Using PET-MAD-S 1.6 in UPET, I searched 13 crystals that contain sulfur for a density of 6.5 g/cm³, within 0.1 g/cm³, one calculation at a time. Each candidate's mean atomic mass was available before the search:

| candidate | mean atomic mass (u) |
|---|---|
| Sb3Se2S (P-3m1) | 93 |
| Hg4Te3S (P-4m2) | 152 |
| In4Cu4Se5S3 (Imm2) | 75 |
| Cu2S (F-43m) | 53 |
| HfTi2Pb3S9 (Cmmm) | 79 |
| SrCa3S4 (Pm-3m) | 42 |
| Li4H4SeSO10 (P1) | 15 |
| Zn4TeSe2S (Pmm2) | 72 |
| Hf4TeSe2S5 (Cm) | 97 |
| Cd4SeS3 (P-43m) | 78 |
| Mo6SnS8 (R-3) | 63 |
| HfSnS4 (P-4m2) | 71 |
| TiS2 (Pca2_1) | 37 |

Earlier results for crystals that contain sulfur show that those with a higher mean atomic mass mostly have a higher density, and I used this to guide my choice.

1. I started with Hg4Te3S, which gives 7.7 g/cm³.
2. That is too high, so next comes a crystal with a lower mean atomic mass: Hf4TeSe2S5, with 97 u. It gives 6.5 g/cm³.

This is the crystal I was looking for, and the search ends after two runs.